The question is at which biaxial strain in the (110) plane the volume per atom of Ta2Si (I4/mcm) comes to 16.216 Å³, within 0.030 Å³. It is settled by PET-OMAD-S calculations run in UPET. Runs are possible only at 0, +1, +2 and +3 %.

Run one is at +1 % and gives 16.012 Å³. Current result too low, and stretching a crystal usually gives it more volume, so the search moves to +3 %. Result: 16.406 Å³. By a straight line through the last two points, the target lies at about +2.0 %. The run at +2 %, the closest setting available, gives 16.208 Å³. Target reached within the tolerance after three runs, so no further runs are needed.